### Search over pressure for a target lattice parameter c in RbPbI2Br (Pmmm)

We want to know the pressure at which RbPbI2Br (Pmmm) has a lattice parameter c of 8.0648 Å, to within 0.0100 Å. The runs below were done with LDA in VASP 6.6.1. Keep in mind that runs exist for 0, 2, 4 and 8 GPa only.

The first run, at 0 GPa, gives 8.2157 Å. We know that pressure usually shortens the lattice parameters. With the value too high, the next run uses 4 GPa and gives 8.0676 Å. The result lies within the tolerance, and no further runs are needed.